We want to find the pressure at which Al6CuIr (P-6m2) has a lattice parameter a of 4.267 Å, allowing 0.009 Å either way. Each run is a calculation with PBE in GPAW. Runs are available at 0, 2.5, 5 and 10 GPa and at no other settings.

Our starting point is 0 GPa, which gives 4.343 Å.

It helps to recall that pressure usually shortens the lattice parameters. With the value too high, this points us toward 2.5 GPa, which gives 4.314 Å.

The straight line through our last two points crosses the target near 6.6 GPa. Running at 5 GPa, the closest setting, gives 4.287 Å.

We are closer but not there yet. A run further on, at 10 GPa, gives 4.240 Å.

This search does not succeed. The neighbouring settings 5 GPa and 10 GPa give results on either side of the target of 4.267 Å, but both are outside the tolerance. The closer result belongs to 5 GPa, at 4.287 Å. Joining the two results with a straight line, we would expect the target at about 7.1 GPa.